Using UPET with PET-OMAD-S, a series of runs is made to locate the biaxial strain in the (11-20) plane at which the density of MoN (NiAs type) matches 9.26 g/cm³ to within 0.01 g/cm³. The set of permitted settings is limited to 0, +0.75, +1.5 and +2.25 %, and any run must use one of these.

The search begins at 0 %, where the value is 9.34 g/cm³. It is known that stretching a crystal usually lowers its density. With the present value too high, the search therefore moves to +0.75 %, which returns 9.26 g/cm³. This is within tolerance of the target, so the search ends here.